The question is at what biaxial strain in the (111) plane the mean nearest-neighbour distance of Ca3SbN (Pm-3m) equals 2.5650 Å, give or take 0.0030 Å. Each run is a PET-OMAD-S calculation in UPET. Keep in mind that runs are restricted to -3, -2, -1 and 0 %.

Run one is at 0 % and yields 2.5998 Å. We are too high at the moment. Since stretching a crystal usually moves its atoms apart, -1 % is the sensible next step. It comes out at 2.5826 Å. Going by a straight line through the last two results, the target should be near -2.0 %. At -2 %, the nearest setting, we get 2.5656 Å. That is within the tolerance, so the search stops here.